Selecting a crystal with a target mean nearest-neighbour distance from crystals of space group P4/mmm

To identify a crystal with a mean nearest-neighbour distance of 2.6760 Å (tolerance 0.0300 Å) among 13 crystals of space group P4/mmm, revTPSS calculations were run in VASP 6.6.1 for one candidate at a time. Known values of the mean atomic mass for all candidates were as follows.

```
candidate	mean atomic mass (u)
ZrGeN2	48
AlCu2Rh	64
HfMoN2	76
ZrMoN2	54
TaRu3W4	152
Sn2SeS	87
Ti3Al5	35
AlGaIr2	120
KLaZr2O6	46
TiMoN2	43
Mg2TiSnO6	31
SrZrAl2O6	33
TaWN2	98
```

Candidates were selected using the trend found earlier for crystals of space group P4/mmm: a higher mean atomic mass mostly came with a larger mean nearest-neighbour distance.

A first calculation for KLaZr2O6 yielded a mean nearest-neighbour distance of 2.2312 Å. As the last result was too low, the search moved to a higher mean atomic mass and took TaWN2 (98 u), giving 2.1851 Å. The result for TaWN2 moved away from the target, against the rule of thumb, so the mean atomic mass did not determine the outcome by itself. The search continued. The next candidate, TaRu3W4, was chosen for its higher mean atomic mass of 152 u, because the previous value was too low. It gave 2.6969 Å. This matched the target of 2.6760 Å within the tolerance, so this crystal was the one being looked for.